At which pressure does the minimum direct gap of H2C11OF4 (P-1) reach 1.785 eV, within 0.020 eV? Calculations with rVV10 in the unnamed code answer this. The choice is limited to 0, 2, 4 and 6 GPa, since runs are possible only there.

The first result, at 0 GPa, is 1.926 eV.

At the first setting, which lies at one end of those available, the value is too high. It follows that the next candidate is 2 GPa. This run gives 1.788 eV. The search therefore ends, since the result is within the tolerance.